Using PBEsol+D3(BJ) in SIESTA 5.4.2, we search for the pressure at which the minimum direct gap of Al3GaIn2N6 (P3m1) equals 1.238 eV to within 0.009 eV. The starting point for these calculations was a set of structures already relaxed with PBE. We should keep in mind that runs are possible only at 0, 2.5, 5 and 10 GPa.

At 2.5 GPa, the first calculation gives a value of 1.109 eV. That lies below the target. With only one run we do not yet know which way to move, so we add a run at 0 GPa, which yields 1.058 eV. Fitting a straight line to the last two points, we expect the target at about 8.8 GPa, so the next run is at 10 GPa, the nearest available setting. It yields 1.236 eV. This meets the target of 1.238 eV within the tolerance, which brings the search to an end.